# Which biaxial strain in the (0001) plane gives NbVN2 (P-6) the wanted strain normal to the plane

The task is to find the biaxial strain in the (0001) plane that brings the strain normal to the plane of NbVN2 (P-6) to -0.49 % within 0.09 %. I use r2SCAN in the unnamed code for each run. The settings available to me are -3, -1.5, +1.5 and +3 %, and nothing in between.

My first calculation is at -3 %, and the result is 1.04 %. With the value too high, I use the fact that a crystal that is stretched in a plane usually gets thinner across it and pick +1.5 % next. This gives -0.43 %. I am now within the tolerance of the target and stop after two runs.